The search covers 15 films with (110) faces, of which one with an electron affinity of 1.43 eV, to within 0.10 eV, is required. Each candidate is calculated individually with PBEsol in GPAW 26.7.0. Previous calculations supply the following values of the mean nearest-neighbour distance for the candidates.

| candidate | crystal structure | film | mean nearest-neighbour distance (Å) |
|---|---|---|---|
| CsI(110) | CsCl type | 15.9 Å | 3.87 |
| BN(110) | zinc blende | 6.4 Å | 1.51 |
| Sn2SeS3(110) | Imm2 | 5.2 Å | 2.50 |
| RbBr(110) | rock salt | 9.7 Å | 3.33 |
| SnSe(110) | rock salt | 8.4 Å | 2.76 |
| Cs2RbI3(110) | I4/mmm | 7.5 Å | 3.67 |
| LiAgCl2(110) | P4/mmm | 10.7 Å | 2.58 |
| In2Ge2O7(110) | C2/m | 15.7 Å | 1.84 |
| BAs(110) | zinc blende | 6.8 Å | 2.02 |
| ZnSe(110) | zinc blende | 10.0 Å | 2.40 |
| NaBr(110) | rock salt | 8.4 Å | 2.86 |
| GaBi(110) | zinc blende | 8.9 Å | 2.73 |
| CdTe(110) | zinc blende | 11.5 Å | 2.77 |
| CuBS2(110) | I-42d | 3.5 Å | 1.92 |
| KCl(110) | rock salt | 11.0 Å | 3.05 |

Among films with (110) faces, a larger mean nearest-neighbour distance has in earlier results mostly gone together with a smaller electron affinity. The search draws on this tendency.

The first candidate is CuBS2(110), for which the electron affinity comes out as 3.78 eV. Being too high, this value points to a crystal with a larger mean nearest-neighbour distance. KCl(110), with 3.05 Å, is calculated next and gives 1.37 eV. The result matches the target of 1.43 eV, so this crystal is the one sought.